Our goal here is a density of 5.66 g/cm³ for Ge2SiN4 (R3m), within 0.02 g/cm³. We vary the biaxial strain in the (11-20) plane and calculate each setting with PBEsol in Quantum ESPRESSO 7.5. Here the calculations cover 0, +1.5, +3 and +4.5 % and no other settings.

At 0 %, our first calculation gives 5.79 g/cm³. Right now we are too high. Here the physics helps: stretching a crystal usually lowers its density. That points us to +1.5 %, which gives 5.65 g/cm³. That is within the tolerance, so we stop here after two runs. An interpolation between the runs gives about +1.39 % for exactly 5.66 g/cm³.